The task is set for TiCdNiTe4 (single layer). At which biaxial strain in its plane does its film height come to 10.621 Å, within 0.009 Å? Calculations with PBE in VASP are used to answer this. The runs are limited to 0, +0.5, +1 and +1.5 %.

A first run at 0 % gives 10.741 Å.

Too high a value was returned by the first run. That run had been made at an extreme setting. For this reason the remaining candidates all lie on one side, and +1 % is taken next. The result is 10.616 Å.

The result is close enough to 10.621 Å, and the search is complete.